**Pressure required for a chosen band gap in AlBN2 (Pmm2)**

We looked for the pressure that brings the band gap of AlBN2 (Pmm2) to 3.019 eV (tolerance 0.007 eV), calculating with r2SCAN+D3(BJ) in GPAW 26.7.0. Calculations can only be run at the following settings: 0, 1.5, 3 and 4.5 GPa.

Starting at 0 GPa, we obtain 2.960 eV. The opening run used the end setting and fell short. Only one side of the range is left to try, so the next run uses 1.5 GPa, giving 3.017 eV. Close enough to 3.019 eV, so the search is complete.